For 11 crystals that contain indium, the question is which one reaches a band gap of 3.58 eV within 0.08 eV. One candidate after another is calculated with r2SCAN, using the unnamed plane-wave code. For each candidate, the mean nearest-neighbour distance is known from earlier calculations and is given here.

```
candidate      structure  mean nearest-neighbour distance (Å)
InAgAu2             P3m1                                 2.87
GaIn5SbAs5          P3m1                                 2.62
YSc2InAs4         I4/mmm                                 2.81
Sc3InN4           P4/mmm                                 2.24
Ga2InP3             Imm2                                 2.39
Al3In3Sb2AsP3       Aem2                                 2.50
In6SbAs3P2            Pm                                 2.62
InBO3               R-3c                                 1.54
Al5In2Sb3AsP3         Cm                                 2.49
Y3Sc2InP6           P3m1                                 2.75
Be2InCuS4          I-42m                                 2.21
```

Among crystals that contain indium, a larger mean nearest-neighbour distance has mostly gone with a smaller band gap in earlier results. The choice of candidate follows this.

As a starting point, In6SbAs3P2 is calculated, giving a band gap of 0.00 eV.

The value is below the target. Moving to a smaller mean nearest-neighbour distance, the search turns to InBO3 (1.54 Å), which gives 3.58 eV.

With this value inside the tolerance, the search is complete after two runs.